A prescribed volume per atom for WMoSe3S (Cm) and the biaxial strain in the (100) plane required to reach it

It is asked at which biaxial strain in the (100) plane the volume per atom of WMoSe3S (Cm) reaches 18.988 Å³, within 0.040 Å³. The question is answered by calculations with PBE+D3(BJ) in the unnamed plane-wave code. The settings open to calculation are restricted to -2.4, -1.6, -0.8 and 0 %.

The search is begun at 0 %, where 19.225 Å³ is obtained. Because the current result is too high and stretching a crystal usually gives it more volume, the search proceeds to −0.8 %. The value found there is 18.977 Å³. The deviation from the target of 18.988 Å³ is within the tolerance, so the search stops here, after two runs in all.